Among 12 crystals of space group Pmm2 that contain carbon, the search looks for a maximum zone-centre phonon frequency without LO shift of 854.28 cm⁻¹, within 8.00 cm⁻¹. Each candidate receives its own calculation with PET-MAD-S 1.6 in UPET 0.3.1.

For every candidate, the mean atomic mass is already known and appears in the table.

| candidate | mean atomic mass (u) |
|---|---|
| Si3GeC4 | 26 |
| Ti2Mo2CN3 | 43 |
| ZrWC2 | 75 |
| HfSi3Ge2C2 | 54 |
| VSnPbC | 97 |
| Si3PbC4 | 42 |
| TaSiSnC | 85 |
| NbMoCN | 54 |
| Si3SnC4 | 31 |
| Ge5C3 | 50 |
| NbMo3C2N2 | 54 |
| ZrVSnC | 68 |

Among crystals of space group Pmm2 that contain carbon, a higher mean atomic mass mostly goes with a lower maximum zone-centre phonon frequency without LO shift, according to earlier results. The search uses this to choose candidates. VSnPbC comes first and gives 667.99 cm⁻¹. The value is too low, so HfSi3Ge2C2, with a lower mean atomic mass of 54 u, comes next and gives 806.30 cm⁻¹. A straight line through the last two results puts the target at a mean atomic mass of about 39 u. Among the remaining candidates, Si3PbC4 comes nearest (42 u) and gives 852.70 cm⁻¹. This crystal is the one the search looks for, so the search stops here.